Task: find the biaxial strain in the (0001) plane at which TiCd2SnO6 (R3) has a mean nearest-neighbour distance of 2.0169 Å ± 0.0010 Å, using PBEsol in VASP 6.6.1. Runs can be done only at -1, 0, +1 and +2 %.

Starting point: 0 %, giving 2.0247 Å.

The value so far is too high. Since stretching a crystal usually moves its atoms apart, the next setting is −1 %, which gives 2.0171 Å. The result is close enough to 2.0169 Å, and the search ends here.